**Finding the thickness of a film with (10-10) faces that gives CdAuSn2 (P-3m1) a chosen surface energy**

Let me now determine at which thickness of a film with (10-10) faces the surface energy of CdAuSn2 (P-3m1) equals 0.595 J/m² to within 0.002 J/m². I calculate it with PBEsol, running VASP. The runs I have available cover 3.9, 7.8, 11.7 and 15.6 Å and nothing in between.

The first run, at 7.8 Å, gives 0.588 J/m². Too low, then. I do not yet know which way to move, so I try 11.7 Å, which gives 0.592 J/m². The value moved towards the target without reaching it, so I go further, to 15.6 Å. It gives 0.596 J/m². The result lies within the tolerance of the target, so I am done after three runs.